At which pressure does the band gap of ZnS (zinc blende) reach 3.35 eV, within 0.02 eV? We answer this with HSE06@PBE calculations in GPAW 26.7.0. Before these calculations, we relax all crystal structures with PBE. Our setup supports runs at 0, 1.5, 3 and 6 GPa only.

We start at 0 GPa and obtain 3.13 eV. An extreme setting gives the first value, and that value is too low. The search therefore continues on the one remaining side with 1.5 GPa, which returns 3.24 eV. The last two runs, joined by a straight line, point to roughly 3.0 GPa. At 3 GPa, the nearest available setting, the result is 3.34 eV. This value falls within the tolerance, and the search concludes.

All runs described above appear in the table below, in the order in which they ran.

| pressure (GPa) | band gap (eV) |
|---|---|
| 0 | 3.13 |
| 1.5 | 3.24 |
| 3 | 3.34 |